The task is to find, among 9 films with (001) faces that contain boron, a crystal with a maximum atomic spin moment of 1.95 μB, within 0.04 μB. Candidates are calculated one after another with PBE in VASP 6.6.1. Values of the density of states near the Fermi level from earlier calculations are available for all candidates and are listed below.

| candidate | crystal structure | film | DOS within 0.2 eV of the Fermi level (states/eV per atom) |
|---|---|---|---|
| Mg2MnB6(001) | C2/m | 18.6 Å | 0.28 |
| Fe5B3P2(001) | – | 7 Å, P at the surface | 0.69 |
| MnB(001) | Pnma | 6.2 Å | 0.73 |
| Mn3FeB4(001) | – | 8 Å, Fe at the surface | 0.64 |
| Ga2Fe5B3(001) | – | 7 Å, Ga at the surface | 0.69 |
| Mn3CoB4(001) | – | 8 Å, Co at the surface | 0.63 |
| Al2Fe5B3(001) | – | 7 Å, Al at the surface | 0.65 |
| Mn3CrB4(001) | – | 8 Å, Cr at the surface | 0.69 |
| Ti3BSe2(001) | – | 9 Å, B at the surface | 0.73 |

Among films with (001) faces that contain boron, a higher density of states near the Fermi level has mostly been found together with a smaller maximum atomic spin moment in earlier results. The search makes use of this. The calculation for Al2Fe5B3(001), the first candidate, yields 1.81 μB. The result falls short of the target. The next candidate therefore has a lower density of states near the Fermi level: Mn3CoB4(001) (0.63 states/eV per atom), which gives 1.96 μB. The result falls within the tolerance, and the search among the crystals stops here after two runs.